## Searching crystals that contain sulfur for a target maximum zone-centre phonon frequency without LO shift

We calculate the maximum zone-centre phonon frequency without LO shift of 11 crystals that contain sulfur with PBEsol in VASP, one candidate at a time, until one comes within 20.00 cm⁻¹ of 400.14 cm⁻¹.

For reference, the candidates and their mean nearest-neighbour distances from earlier calculations are:

| candidate | structure | mean nearest-neighbour distance (Å) |
|---|---|---|
| CsTlP2S6 | Imm2 | 2.2923 |
| ScAl2InS6 | R3 | 2.4358 |
| Ge4SnTe2S3 | R3m | 2.7087 |
| Zr3HfS8 | P-4m2 | 2.5308 |
| Al2S3 | Cc | 2.2260 |
| Be2CdHgS4 | P3m1 | 2.2327 |
| Sn4Se3S | P4/mmm | 2.9204 |
| ZrS2 | P2_1/c | 2.5206 |
| Zn2Hg2TeS3 | P3m1 | 2.4436 |
| NaHS | Pmc2_1 | 1.8361 |
| LiSbS2 | P-3m1 | 2.7008 |

For crystals that contain sulfur, earlier calculations suggest that as mean nearest-neighbour distance rises, maximum zone-centre phonon frequency without LO shift tends to fall. The choice of the next candidate follows this trend.

For Ge4SnTe2S3, the first candidate, we get 241.02 cm⁻¹. Too low, so we pick a candidate with a smaller mean nearest-neighbour distance. Zr3HfS8 has 2.5308 Å and gives 371.95 cm⁻¹. Drawing a straight line through the two latest results, we expect the target near a mean nearest-neighbour distance of 2.4925 Å. The closest remaining candidate is ZrS2 (2.5206 Å), which gives 395.22 cm⁻¹. Since the value is within the tolerance, this is the crystal the search was meant to find.